Sought here is the biaxial strain in the (001) plane that gives InAlN2 (Cm) an electronic permittivity of 5.538 within 0.004. The values come from r2SCAN in the unnamed plane-wave code. Runs are possible only at -0.75, 0, +0.75 and +1.5 %.

A first calculation at 0 % returns 5.564.

With the value above target and no direction yet known, a run at -0.75 % follows and yields 5.540. This falls within the tolerance, so the search for 5.538 ends with two runs.